To find the biaxial strain in the (0001) plane that gives WSeS (P-6m2) a volume per atom of 18.83 Å³ within 0.06 Å³, I ran a series of vdW-DF-cx calculations with SIESTA 5.4.2. Only a fixed set of settings could be run, namely -3, -2, -1 and 0 %.

A first run at 0 % resulted in 18.95 Å³. The last result was too high, and because stretching a crystal usually gives it more volume, the following run used −1 %. It returned 18.65 Å³. This search found no suitable setting. For the neighbouring settings −1 % and 0 %, the results lie on either side of 18.83 Å³, each outside the tolerance. I take 0 %, at 18.95 Å³, as the closest, and linear interpolation suggests about −0.4 %.